The aim is to find the biaxial strain in the (001) plane that brings the density of Si3GeO8 (P-4) to 2.46 g/cm³, with a tolerance of 0.01 g/cm³. Runs were done with PET-OMat-S in UPET 0.3.1. Apart from 0, +0.8, +1.6 and +2.4 %, no settings are accessible to the runs.

The first run, at 0 %, gives 2.52 g/cm³. The value so far is too high. Since stretching a crystal usually lowers its density, the next run uses +1.6 %, which gives 2.46 g/cm³. This falls within the tolerance, so the search is complete after two runs.